Task: find which of 11 crystals that contain tantalum had a shear modulus of 78.09 GPa, within 5.00 GPa. The shear modulus was calculated with PET-OMAD-S in UPET, one candidate at a time. Earlier calculations had given the formation energy for every candidate. These values are listed below.

```
candidate  structure  formation energy (eV/atom)
TaMoN2         P-3m1                     -0.8623
ZrTa2N3        P-3m1                     -1.3999
TaWMo2       Heusler                     -0.1236
ZrTa            Cmmm                      0.1311
TiTaAl6         Cmmm                     -0.3653
Ta2NbC3         C2/m                     -0.6740
TaAs2           C2/m                     -0.5211
TaC         P6_3/mmc                     -0.4679
TaNb3V2C6       C2/m                     -0.5660
TaWAs4          Cmmm                     -0.0308
TaNbTe5           Pm                      0.0353
```

Earlier results for crystals that contain tantalum showed that those with a higher formation energy mostly had a lower shear modulus. This guided the choice of candidates. Started with TaWMo2, which gave 93.85 GPa. Too high, so a crystal with a higher formation energy was taken next: TaWAs4 (formation energy -0.0308 eV/atom). It gave 77.45 GPa. The value fell within the tolerance, so the search ended with this crystal.